## Finding the biaxial strain in its plane that gives Pb2SeS (single layer) a chosen minimum direct gap

The task is to find the biaxial strain in its plane at which Pb2SeS (single layer) has a minimum direct gap of 1.217 eV, within 0.008 eV. Calculations with PBEsol, run in VASP, provide the answer. The available runs cover -1.6, -0.8, 0, +0.8 and +1.6 % and nothing in between.

The first run, at 0 %, gives 1.260 eV. The value is above the target. One point gives no direction, so we try -0.8 % next and get 1.222 eV. The value meets the target of 1.217 eV within the tolerance. The search is complete after two runs.